**Screening crystals of two elements for a target Drude plasma energy**

This page tracks a search through 10 crystals of two elements for a Drude plasma energy of 8.3 eV within 0.2 eV, with each candidate calculated separately in the unnamed code at the r2SCAN level. The table below collects the Fermi velocity for every candidate, taken from earlier calculations.

```
candidate  structure  mean Fermi velocity (×10⁵ m/s)
NiCu3           Pmmm                             5.0
CuRh            Pmmn                             2.5
Hf2N       CdI2 type                             3.4
NbMo       CsCl type                             8.7
ZrAs       NiAs type                             4.6
NbMo            Cmme                             6.4
CoW           P4/mmm                             6.0
IrRu          P4/nmm                             6.7
HfB             Cmcm                             5.1
NbMo3           Cmmm                             7.3
```

Since earlier results for crystals of two elements show that those with a higher Fermi velocity mostly have a higher Drude plasma energy, we let the Fermi velocity guide which candidate comes next.

The first candidate is HfB, and its Drude plasma energy comes out as 5.1 eV. Below target. A candidate with a higher Fermi velocity is taken: NbMo (CsCl type), Fermi velocity = 8.7 ×10⁵ m/s, giving 8.4 eV. This crystal meets the tolerance, and the search closes after two runs.